At which biaxial strain in the (11-20) plane does the strain normal to the plane of MoP (WC type) reach 1.0 %, within 0.2 %? Calculations with PBEsol in VASP 6.6.1 answer this. Runs are available only at -2, -1, +1 and +2 %.

A first calculation at +1 % yields -0.8 %.

It is known that a crystal that is stretched in a plane usually gets thinner across it. The value so far being too low, -1 % was chosen next and gave 0.9 %. This lies within the tolerance of the target, so the search ends.